Tuning the mean nearest-neighbour distance of Si2GeC (P-4m2) by strain along [100] under uniaxial stress

At which strain along [100] under uniaxial stress does the mean nearest-neighbour distance of Si2GeC (P-4m2) come to 2.0722 Å? The answer is found by calculations with PBE in VASP. A deviation of up to 0.0010 Å is accepted. Calculations are restricted to the settings -3, -2, -1 and 0 %.

The starting setting is -2 %. The calculated value there is 2.0699 Å. The value so far is too low. Since stretching a crystal usually moves its atoms apart, the next setting is taken from the side this points to. That setting is 0 %. It gives 2.0789 Å.

Since the target lies between the values at -2 % and 0 %, the search narrows to that range. The next setting is -1 %. It gives 2.0752 Å. For -2 % and -1 %, the two results lie on opposite sides of 2.0722 Å. These settings are neighbours, so no setting in between can be tried. Neither result is within the tolerance. The closer one is 2.0699 Å, from -2 %. Linear interpolation gives an estimate of about -1.6 %.